Using PBEsol in Quantum ESPRESSO 7.5, we search for the biaxial strain in the (0001) plane that brings the strain normal to the plane of Co3NiGe4 (R3) to -0.657 %, accepting any result within 0.100 %. Only the settings -1.6, -0.8, +0.8 and +1.6 % are available for runs.

The first run, at -1.6 %, gives 1.369 %.

Our current value was too high. Physics helps here: a crystal that is stretched in a plane usually gets thinner across it. That fixes the side of the next setting, +0.8 %, and the run there gave -0.604 %.

With -0.604 % at +0.8 %, the target is reached, and the search is complete after two runs.